Finding the pressure that gives AlInCdO4 (R3m) a chosen volume per atom

For AlInCdO4 (R3m), I searched for the pressure that gives a volume per atom of 12.594 Å³ within 0.020 Å³, using calculations with PBE in VASP. My calculations are limited to the settings 0, 1.5, 3, 4.5 and 6 GPa.

At 0 GPa, where I began, the value came out as 12.709 Å³. Because pressure lowers the volume per atom, and my value was too high, I tried 3 GPa next and obtained 12.460 Å³. I drew a straight line through my last two results, which crosses the target near 1.4 GPa. The nearest setting available was 1.5 GPa, giving 12.581 Å³. Because this result is within the tolerance of the target, I did not need any further runs.